**Searching among films with (11-20) faces for a given surface energy**

Among 12 films with (11-20) faces, one with a surface energy of 0.294 J/m², within 0.050 J/m², is sought. Candidates are calculated one at a time with PET-MAD-S 1.6 in UPET 0.3.1. Earlier calculations give the mean nearest-neighbour distance of each candidate:

```
candidate          crystal structure   film  mean nearest-neighbour distance (Å)
Cd2SeS(11-20)                   P3m1  4.2 Å                                 2.49
ZnGeAsP(11-20)                   R3m  7.8 Å                                 2.31
K2Be2AsP(11-20)                P-6m2  5.7 Å                                 2.43
MgZnHgTe3(11-20)                P3m1  9.0 Å                                 2.69
CdSnBiSb(11-20)                  R3m  4.7 Å                                 2.79
Li2BrCl(11-20)                  P3m1  8.0 Å                                 2.35
BiSb(11-20)                      R3m  6.7 Å                                 2.87
ZrHf3N4(11-20)                  R-3m  4.8 Å                                 2.21
CaZnO2(11-20)                   R-3m  8.0 Å                                 2.13
ScP(11-20)                  P6_3/mmc  3.7 Å                                 2.55
GePbC(11-20)                   P-3m1  5.8 Å                                 2.00
Ba2AuPtAs2(11-20)              P-6m2  8.8 Å                                 2.72
```

Among films with (11-20) faces, a larger mean nearest-neighbour distance mostly goes with lower values of surface energy, according to earlier results. The search uses this.

Calculated first, CaZnO2(11-20) gives 1.446 J/m². This is more than the target, which points toward a larger mean nearest-neighbour distance. Cd2SeS(11-20), with 2.49 Å, gives 0.326 J/m². That meets the target of 0.294 J/m², and the search stops after two runs.